For Zn4Hg4Se3S5 (Cm), the strain along [100] under uniaxial stress is varied until the band gap is within 0.004 eV of 0.207 eV. All runs use PBEsol in VASP 6.6.1. No runs are provided outside the set 0, +1, +2 and +3 %.

Run 1: 0 %, result 0.234 eV. +2 % is run second. The first run used an extreme setting and gave too high a value, which leaves only settings on one side. The value for +2 % is 0.176 eV.

From the last two points, a straight line predicts the target at about +0.9 %. Running at +1 %, the nearest available value, gives 0.206 eV. That lies within the tolerance, so no further runs are made.

The following table lists every run described above, in order of execution.

| strain (%) | band gap (eV) |
|---|---|
| 0 | 0.234 |
| 2 | 0.176 |
| 1 | 0.206 |